### Candidates among crystals of space group P-31m with a prescribed formation energy

Sought: a crystal among 14 crystals of space group P-31m whose formation energy is -1.277 eV/atom, within 0.050 eV/atom. The formation energy is obtained with rVV10 in the unnamed plane-wave code, for one candidate at a time. Known values of the mean atomic mass for the candidates are given in the following table.

```
candidate  mean atomic mass (u)
GaGeTe3                   105.0
VMoCl6                     44.9
GeBiTe3                   132.9
AlSnTe3                   105.7
AlGeTe3                    96.5
InGeTe3                   114.0
VMoI6                     113.5
ScSiS3                     33.8
ScSiSe3                    62.0
ScSiTe3                    91.2
VMoBr6                     78.3
AlSiTe3                    87.6
AlPbTe3                   123.4
HfTi2Se6                   83.1
```

The choice was guided by earlier results for crystals of space group P-31m, in which the formation energy is mostly higher where the mean atomic mass is higher.

First, ScSiTe3 is calculated, giving a formation energy of -0.643 eV/atom. With the result too high, VMoCl6 is taken next, as its mean atomic mass of 44.9 u is lower. It gives -1.250 eV/atom. The target -1.277 eV/atom is thereby met, so this crystal was taken as the one looked for.